This part of the report searches for the biaxial strain in the (001) plane that gives AlGaO3 (Cm) a density of 4.59 g/cm³, within 0.01 g/cm³, based on calculations with MACE-MPA-0 in MACE 0.3.16. Only the settings 0, +0.75, +1.5 and +2.25 % were available for the runs.

Starting at 0 %, the calculation returns 4.67 g/cm³. It is known that stretching a crystal usually lowers its density. As the current value was too high, this pointed towards +1.5 %, and that run returned 4.57 g/cm³. As the target is somewhere between the results at 0 % and +1.5 %, a run at +0.75 %, between the two, was made next, and the result is 4.62 g/cm³. Neither +0.75 % nor +1.5 % meets the tolerance, although the target of 4.59 g/cm³ lies between their results and the two settings are neighbours. The closest result is 4.57 g/cm³, from +1.5 %. Drawing a straight line between both results gives about +1.20 % for the target.